This search looks for the biaxial strain in the (001) plane at which the minimum direct gap of GeC (zinc blende) comes to 2.92 eV, within 0.04 eV. Each run uses PBEsol in VASP 6.6.1. Only the values 0, +1, +2 and +3 % can be sampled in the calculations.

A first run at 0 % yields 3.41 eV. Run one used the outermost setting, and the value came out too high. The remaining settings are all on one side. The search moved to +1 %. This run gave 3.21 eV. A straight line through the last two runs reaches the target at about +2.4 %. The nearest available setting is +2 %, which gives 3.01 eV. The step went the right way. Going further, to +3 %, gives 2.81 eV. The search stops here with no result within the tolerance. The neighbouring settings +2 % and +3 % bracket the target of 2.92 eV. The closer one is +2 %, at 3.01 eV. A linear estimate between them puts the target at about +2.4 %.

All runs described above are listed below in the order they were made.

```
strain (%)  minimum direct gap (eV)
0                              3.41
1                              3.21
2                              3.01
3                              2.81
```